Picking one of the indium-doped crystals that contain germanium by its change in volume per atom

Here we search 13 indium-doped crystals that contain germanium for a change in volume per atom of 1.68 %. The tolerance is 0.10 %. We calculate one candidate after the other with PBE in GPAW 26.7.0.

Earlier calculations give the distance to the site's neighbours of each candidate. Here they are.

```
candidate	crystal structure	defect	mean distance to neighbours (Å)
Hf2SiGeO8	I-4	In-doped, cell of 24 atoms	2.2960
SiGe5	R3	In-doped, cell of 24 atoms	2.6113
Si5Ge	P3m1	In-doped, cell of 36 atoms	2.5468
TiPtGe	half-Heusler	In-doped, cell of 24 atoms	2.6778
Ge2SnTe3	Cm	In-doped, cell of 24 atoms	3.1839
Ti2SiGe	Pmmm	In-doped, cell of 32 atoms	2.8888
Si3Ge3N8	Cc	In-doped, cell of 28 atoms	2.0626
GeSn	zinc blende	In-doped, cell of 32 atoms	2.6612
SiGeO4	I-4	In-doped, cell of 30 atoms	2.0424
FeCu2GeS4	I-42m	In-doped, cell of 32 atoms	2.5059
LiGeB4	Pmmm	In-doped, cell of 24 atoms	2.6124
Si2Ge3Sn	I-4m2	In-doped, cell of 30 atoms	2.6150
Li2CdGeSe4	I-42m	In-doped, cell of 40 atoms	2.6704
```

Earlier results for indium-doped crystals that contain germanium show that those with a larger distance to the site's neighbours mostly have a smaller change in volume per atom. We use this to guide the choice.

1. First candidate: In-doped SiGeO4. Its change in volume per atom is 5.56 %.
2. The result is too high. We move to a larger distance to the site's neighbours and take In-doped TiPtGe (2.6778 Å). It gives 1.73 %.

So the search ends here, after two runs. This is the crystal we wanted.